The task was to find the pressure that brought the volume per atom of GeBiSbTe4 (R-3m) to 30.232 Å³, within 0.200 Å³. Calculations were done with r2SCAN+rVV10 in the unnamed plane-wave code. Runs were possible only at 0, 2, 4 and 8 GPa.

At 0 GPa, the first result was 31.790 Å³. The value was too high. Since pressure lowers the volume per atom, the next run used 2 GPa, which gave 30.227 Å³. It was within the tolerance, so the search stopped there. Interpolated between the runs, 30.232 Å³ itself corresponded to about 1.99 GPa.